My aim in this section is to find the biaxial strain in the (001) plane at which Si3GeO8 (C2) attains a volume per atom of 14.893 Å³, to within 0.080 Å³. The calculations were done with rigid-ion Morse, using LAMMPS. The available data are limited to the settings -2, -1, 0, +1 and +2 %.

The run at 0 %, with which I began, gives 14.491 Å³. The value so far is too low. Since stretching a crystal usually gives it more volume, I move to +1 %, which gives 14.873 Å³. With this result inside the tolerance, no further runs are needed. The search took two runs.